Crystals of space group P4mm that contain oxygen: search for a given volume per atom

Goal: find among 10 crystals of space group P4mm that contain oxygen a crystal whose volume per atom is 13.5 Å³, within 0.1 Å³. Each candidate was calculated separately with HSE06 in VASP. The mean atomic mass was already known for every candidate and is listed below.

| candidate | mean atomic mass (u) |
|---|---|
| SrTaNO2 | 62.91 |
| BaTi2PbO6 | 53.63 |
| NaNbO3 | 32.78 |
| KNbO3 | 36.00 |
| Ba2ZrTiO6 | 50.97 |
| CaNbNO2 | 35.80 |
| BaTaNO2 | 72.86 |
| Sr2Cu2SeOF2 | 54.41 |
| LiNbO3 | 29.57 |
| BaTiO3 | 46.64 |

Among crystals of space group P4mm that contain oxygen, a higher mean atomic mass had mostly gone with a larger volume per atom in earlier results, and we chose candidates accordingly.

1. The search began with NaNbO3. Its volume per atom was 12.3 Å³.
2. This was too low, so a crystal with a higher mean atomic mass came next: BaTiO3, whose mean atomic mass is 46.64 u. It gave 12.9 Å³.
3. Following a straight line through the last two points, we aimed for a mean atomic mass of about 60.50 u. The nearest remaining crystal, SrTaNO2 at 62.91 u, gave 13.5 Å³.

So this was the crystal in question, found after three runs.